Selecting a crystal by density of states near the Fermi level from crystals that contain tantalum

Which of 13 crystals that contain tantalum comes to a density of states near the Fermi level of 0.376 states/eV per atom, within 0.040 states/eV per atom? Calculations with MS2 in VASP, made one candidate at a time, answer this.

The following table gives the known mean atomic mass for every candidate.

| candidate | structure | mean atomic mass (u) |
|---|---|---|
| TaNbW2 | P4/mmm | 160 |
| Ti2TaPdSi4 | Pmmm | 62 |
| Ta2AlRu3 | P4/mmm | 115 |
| Ta3MoC4 | Pm-3m | 86 |
| Ta3Nb5 | Pmmm | 126 |
| TaNb | Cmmm | 137 |
| ZrTaSiGe | Pmm2 | 93 |
| TaRuPb2O6 | P4/mmm | 79 |
| TaGe | rock salt | 127 |
| TaB2 | P6/mmm | 68 |
| Ta3Ga | Pm-3n | 153 |
| ZrTa3C4 | Cmmm | 85 |
| TaMo | P4/nmm | 138 |

Earlier results show a tendency among crystals that contain tantalum: a higher mean atomic mass mostly goes with a higher density of states near the Fermi level. This served as a guide for the choice. A first calculation for Ta3Ga gave 1.376 states/eV per atom. This is too high, so I turned to a crystal with a lower mean atomic mass: TaRuPb2O6, whose mean atomic mass is 79 u. It gave 0.223 states/eV per atom. A straight line through the last two results put the target at a mean atomic mass of about 89 u. Of the remaining candidates, Ta3MoC4 came nearest (86 u) and gave 0.388 states/eV per atom. That places the crystal within the tolerance, and the search among the candidates ended there.